**Search for the strain along [001] under uniaxial stress that gives GaIn2P3 (Imm2) a target volume per atom**

The question is at which strain along [001] under uniaxial stress the volume per atom of GaIn2P3 (Imm2) reaches 23.333 Å³, within 0.009 Å³. Calculations with PBEsol in VASP answer it. Runs are possible only at the following settings: -2.4, -1.6, -0.8 and 0 %.

The first run is made at 0 %. It gives 23.503 Å³.

The current value is too high. It is known that stretching a crystal usually gives it more volume. The next setting is chosen on that basis. The run uses -1.6 %. It gives 23.389 Å³.

The last two results define a straight line. It meets the target near -2.39 %. The next run is at -2.4 %, the nearest available setting, and gives 23.333 Å³.

The tolerance is met. The search concludes with three runs in total.